## Finding the pressure at which GaCuSeS (Cc) has the desired mean nearest-neighbour distance

The task is to find the pressure that gives GaCuSeS (Cc) a mean nearest-neighbour distance of 2.246 Å within 0.003 Å. Each run is a PBEsol calculation in GPAW 26.7.0. Calculations can only be done at 0, 2, 4 and 8 GPa.

At 2 GPa, the first calculation gives 2.292 Å. So far the value is too high. The next setting follows from the fact that pressure usually brings the atoms closer together, which points to 4 GPa. Its result is 2.275 Å.

A linear estimate from the last two points puts the target near 7.4 GPa. The closest setting that can be run is 8 GPa, and it gives 2.246 Å. That result is within the tolerance of the target, which ends the search.

The table below lists every run from the steps above in chronological order.

```
pressure (GPa)	mean nearest-neighbour distance (Å)
2	2.292
4	2.275
8	2.246
```